Among 10 crystals that contain aluminium, a crystal with a shear modulus of 85.7 GPa within 3.0 GPa is sought. The shear modulus is obtained for one candidate after another from MACE-MPA-0+D3(BJ) calculations in MACE. The candidates and their mean nearest-neighbour distance, as obtained in earlier calculations, are listed in the table below.

| candidate | mean nearest-neighbour distance (Å) |
|---|---|
| Al4InSb4P (I-4) | 2.531 |
| Al6GaP7 (Cm) | 2.355 |
| Al4AsP3O16 (I-4) | 1.608 |
| La2ScAlO6 (R-3) | 2.029 |
| Al2InSbAs2 (Cm) | 2.506 |
| AlGaIn2Te4 (P3m1) | 2.695 |
| Sc7AlN8 (Fmm2) | 2.070 |
| Al2GaInO6 (P-3m1) | 1.920 |
| AlCd2AgTe4 (I-42m) | 2.700 |
| ScAlIn2N4 (P-42m) | 1.998 |

The selection relies on a trend seen in earlier results for crystals that contain aluminium: those with a larger mean nearest-neighbour distance mostly have a lower shear modulus.

1. Starting with Al4InSb4P, the calculation yields a shear modulus of 25.4 GPa.
2. To raise the result, the next crystal has a smaller mean nearest-neighbour distance: Al2GaInO6, at 1.920 Å. Its calculation gives 91.9 GPa.
3. The linear estimate based on the last two results corresponds to a mean nearest-neighbour distance of approximately 1.977 Å. The next candidate is therefore ScAlIn2N4, with 1.998 Å, which gives 49.5 GPa.

The search is closed without a match. Based on the results obtained and the rule used to guide the search, the desired crystal should have a mean nearest-neighbour distance between 1.920 Å and 1.998 Å, but none of the remaining candidates falls in that range. The closest result was that of Al2GaInO6, at 91.9 GPa.